The aim is to find which of 14 crystals that contain tellurium has a minimum direct gap of 1.6 eV, within 0.1 eV. The minimum direct gap is calculated for one candidate at a time with r2SCAN in GPAW. For every candidate, the mean atomic mass is known beforehand, as shown below.

```
candidate          mean atomic mass (u)
Cd4TeSeS2 (P3m1)                     90
Pb3TeSe2 (P-3m1)                    151
Ba2ZnTeO6 (Fm-3m)                    56
CdHgTeSe (Pmm2)                     130
Mg3Zn3Te5S (P3m1)                    78
PbTe (NiAs type)                    167
Sr2WTeO8 (I-4)                       51
ZnHgTeSe (R3m)                      118
Ga2TeSe2 (P1)                        85
ZnCd2HgTe4 (Pm)                     125
Mg3HgTe2S2 (P3m1)                    74
ZnTeO4 (P2/c)                        43
Ga2Te5 (I4/m)                       111
Cu2GeTeS2 (Imm2)                     65
```

Earlier results for crystals that contain tellurium show that those with a higher mean atomic mass mostly have a smaller minimum direct gap. This was used to guide the choice of the next candidate.

The first candidate is PbTe, and its minimum direct gap comes out as 0.4 eV.

The value lies below the target. The next candidate, ZnHgTeSe, has a lower mean atomic mass of 118 u and gives 0.2 eV.

The result for ZnHgTeSe moved away from the target, against the rule of thumb, so the mean atomic mass is not all that counts. The search continues. Since the value is too low, the next candidate is Cu2GeTeS2, with a lower mean atomic mass of 65 u. Its result is 0.5 eV.

Too low, so a crystal with a lower mean atomic mass is tried: ZnTeO4, at 43 u, which gives 1.9 eV.

A straight line through the last two results puts the target at a mean atomic mass of about 48 u. Of the remaining candidates, Sr2WTeO8 comes nearest (51 u), and it gives 3.8 eV.

Sr2WTeO8 moves the result away from the target instead of closer, so other factors besides the mean atomic mass matter. The search goes on. Since the value is too high, the next candidate is Ba2ZnTeO6, with a higher mean atomic mass of 56 u. Its result is 1.6 eV.

This crystal meets the target within the tolerance, which ended the search after six runs.